Search over pressure for a target density of Nb (bcc)

This search looks for the pressure that gives Nb (bcc) a density of 9.3 g/cm³ ± 0.1 g/cm³. The runs are made with EAM in LAMMPS. The available settings are limited to 0, 4, 8 and 16 GPa.

The search starts at 0 GPa. The result is 8.5 g/cm³. So far the value is too low. It is known that pressure raises the density. This points to 4 GPa as the next setting. The result is 8.7 g/cm³. By a straight line through the last two results, the target lies at about 16.0 GPa. The nearest setting available is 16 GPa. There the result is 9.3 g/cm³. This meets the target of 9.3 g/cm³. The search took three runs.